# Finding the biaxial strain in the (0001) plane that gives CdZnS2 (P3m1) a chosen mean nearest-neighbour distance

At which biaxial strain in the (0001) plane does the mean nearest-neighbour distance of CdZnS2 (P3m1) reach 2.429 Å, within 0.001 Å? We answer this with calculations using PET-MAD-S 1.6 in UPET. For this question, the set of allowed settings is fixed: 0, +1.5, +3 and +4.5 %.

Starting at 0 %, the calculation gives 2.402 Å. At this point the result is too low. It is known that stretching a crystal usually moves its atoms apart. Applying this, the next setting is +1.5 %, and the run gives 2.411 Å. A straight line through the last two runs reaches the target at about +4.5 %. The nearest available setting is +4.5 %, and it gives 2.430 Å. The value is close enough to the target of 2.429 Å, so no further run is needed.